The question taken up next concerns CoRu3Si4 (Pm): which pressure gives it a lattice parameter c of 6.2731 Å, to within 0.0020 Å? It is settled by calculations with PBE in VASP 6.6.1. Calculations are available at 0, 2, 4 and 6 GPa and at no other settings.

The first run, at 0 GPa, gives 6.2876 Å. It is known that pressure usually shortens the lattice parameters. Given a value that is too high, the search turns to 2 GPa, where the result is 6.2725 Å.

Here the result agrees with the target of 6.2731 Å to within the tolerance, and the search closes after two runs. An interpolation between the runs places the exact value of 6.2731 Å at about 1.92 GPa.